One candidate at a time, the Young's modulus of 12 crystals of space group P-1 that contain oxygen is calculated with PET-OMat-S in UPET 0.3.1 until one lies within 7 GPa of 158 GPa.

The table below lists the mean nearest-neighbour distance for each candidate, taken from earlier calculations.

```
candidate,mean nearest-neighbour distance (Å)
MgMnW2O8,1.9239
CrCoPt2O4,1.9568
LiMn2CuO4,1.8480
Ta2NiO6,1.8642
Ir2WMoO8,2.0068
Li2CuMo2O8,1.8619
HfTi2VO8,1.9677
Y4Ti2MnCuO12,2.0256
NaVH3O,1.8617
NaTaH3O,1.9532
CaV4CuO12,1.7789
WMoO6,1.8128
```

Among crystals of space group P-1 that contain oxygen, a larger mean nearest-neighbour distance has mostly gone with a higher Young's modulus in earlier results. The choice of candidates follows this trend.

First in line is HfTi2VO8, whose Young's modulus is 271 GPa. This is too high, so a crystal with a smaller mean nearest-neighbour distance is next: LiMn2CuO4, with 1.8480 Å. It gives 96 GPa. The last two results, joined by a straight line, point to a mean nearest-neighbour distance near 1.8904 Å. Next is Ta2NiO6, whose mean nearest-neighbour distance of 1.8642 Å is closest, and it gives 116 GPa. From a linear estimate through the last two results, the target lies near a mean nearest-neighbour distance of 1.8982 Å. The closest remaining candidate is MgMnW2O8, at 1.9239 Å, which gives 161 GPa. Its value matches the target of 158 GPa within the tolerance, so the search ends here.